## On the isotropic strain required for a given pressure of Al (fcc)

To find the isotropic strain at which Al (fcc) has a pressure of -3.8 GPa (within 0.3 GPa), I ran a series of PBE calculations in the unnamed code. Please keep in mind that only -3, -2.5, -2, -1.5, -1, -0.5, +0.5, +1, +1.5, +2, +2.5 and +3 % can be computed. Intermediate settings are not accessible.

At +2.5 %, the calculation gives -4.8 GPa. Because compressing the lattice raises the pressure, and the current value is too low, the appropriate next step is -0.5 %. The run there gives 1.2 GPa. Drawing a straight line through the two most recent points puts the target near +2.00 %, so the next run is at +2 %, the closest setting available, and it yields -4.0 GPa. This agrees with -3.8 GPa within the tolerance, so no further runs are needed.